### RbMnCuN2 (P-4m2): reaching a set density by adjusting pressure

The aim of this search is the pressure that brings the density of RbMnCuN2 (P-4m2) to 4.93 g/cm³ within 0.02 g/cm³. All runs use PBE in Quantum ESPRESSO. I have set up calculations at 0, 1.5, 3, 4.5 and 6 GPa only. Settings between these values are not possible.

At 0 GPa I get 4.62 g/cm³. The value so far was too low. Since pressure raises the density, I moved to 3 GPa, on the side this points to, and obtained 4.83 g/cm³. On a linear estimate through the last two runs, the target lies at about 4.4 GPa. I used 4.5 GPa, the nearest available, and obtained 4.92 g/cm³. With that, the target of 4.93 g/cm³ is met within the tolerance, after three runs in total.